# Finding a crystal with a target formation energy among crystals that contain sulfur

We look for a formation energy of -0.55 eV/atom, within 0.05 eV/atom, among 12 crystals that contain sulfur, calculating one candidate at a time with PET-MAD-S 1.6 in UPET 0.3.1.

Here are the candidates with their known mean atomic mass:

```
candidate    structure  mean atomic mass (u)
ZrTi2SnS8         C2/m                 46.85
CdPbTeS            R3m                119.82
Zn3CdTeSe2S       Pmm2                 78.27
ZnPbSeS            R3m                 95.90
Ge5Te3S2        I4/mmm                 81.01
Cs2HgS2           Pbam                106.11
Ba3WS6           Fm-3m                 78.82
ZnHg4S5            R3m                102.80
Tl4TeC2S           R3m                125.15
Hg4SeS3           P3m1                122.19
Nb2S5           I4/mmm                 49.44
Ta2SnPbS4        P-6m2                102.01
```

Earlier results show a rule for crystals that contain sulfur: if the mean atomic mass is higher, the formation energy is mostly higher too. The choice follows this rule. The calculation for Ge5Te3S2, the first candidate, gives -0.02 eV/atom. This lies above the target. A crystal with a lower mean atomic mass comes next, namely Nb2S5 (49.44 u), and the result is -0.60 eV/atom. This crystal meets the target within the tolerance, and the search ends after two runs.